Searching silver-doped crystals that contain sulfur for a given change in volume per atom

Target: a change in volume per atom of 2.26 %, within 0.10 %. Candidates: 11 silver-doped crystals that contain sulfur. Each is calculated in turn with r2SCAN in the unnamed plane-wave code.

Below is the distance to the site's neighbours for each candidate, as found in earlier calculations.

```
candidate,crystal structure,defect,mean distance to neighbours (Å)
Cu2SiS3,Cmc2_1,"Ag-doped, cell of 36 atoms",2.490
Cd2SnSeS2,I4mm,"Ag-doped, cell of 30 atoms",2.811
Mg7ZnS8,Cmmm,"Ag-doped, cell of 48 atoms",2.639
HgS,zinc blende,"Ag-doped, cell of 54 atoms",2.513
BaYCuS3,Cmcm,"Ag-doped, cell of 36 atoms",2.526
CuBS2,I-42d,"Ag-doped, cell of 40 atoms",2.427
Co2CuS4,spinel,"Ag-doped, cell of 28 atoms",2.382
CaSO4,Cmcm,"Ag-doped, cell of 48 atoms",2.500
InCdSbS,R3m,"Ag-doped, cell of 28 atoms",2.690
ZnGa2S4,P-42m,"Ag-doped, cell of 28 atoms",2.474
MgCu3Se2S2,P3m1,"Ag-doped, cell of 32 atoms",2.476
```

For silver-doped crystals that contain sulfur, earlier results link a larger distance to the site's neighbours to a smaller change in volume per atom in most cases, which helps pick the next candidate.

First: Ag-doped Cu2SiS3. Result: 1.70 %. The result falls short of the target, so a crystal with a smaller distance to the site's neighbours follows. Ag-doped CuBS2, with 2.427 Å, gives 1.53 %. The result for Ag-doped CuBS2 moved away from the target, against the rule of thumb. So the distance to the site's neighbours is not all that counts. The search continues. Since the value is too low, Ag-doped Co2CuS4 is tried next for its smaller distance to the site's neighbours of 2.382 Å. It gives 2.32 %. The result lies within the tolerance, so this is the crystal being sought.